**Screening crystals of space group R-3m that contain tellurium by mean nearest-neighbour distance**

We search 14 crystals of space group R-3m that contain tellurium for a mean nearest-neighbour distance of 3.188 Å within 0.020 Å, calculating each candidate separately with PBEsol in VASP.

Each candidate comes with a known mean atomic mass, listed below.

```
candidate  mean atomic mass (u)
KNdTe2                    109.6
Sn4TeSe3                  104.9
Pb5Te2S3                  138.7
Ca2TeS                     60.0
GeSnTe2                   111.6
KLuTe2                    117.3
Ge5Te2S3                   71.5
Ga2GeTe4                  103.2
Cd2TeS                     96.1
MnZnTe2                    93.9
Pb5Te2Se3                 152.8
SnPb4Te5                  158.6
Bi3Sb2Te5                 150.8
Sn5Te2S3                   94.5
```

Among crystals of space group R-3m that contain tellurium, a higher mean atomic mass mostly goes with a larger mean nearest-neighbour distance, according to earlier results. The search uses this to pick candidates.

The search begins with MnZnTe2, which gives 2.782 Å. Since the value is too low, we move to a higher mean atomic mass and calculate SnPb4Te5 (158.6 u), which yields 3.199 Å. This crystal reaches the target of 3.188 Å within the tolerance, and the search stops.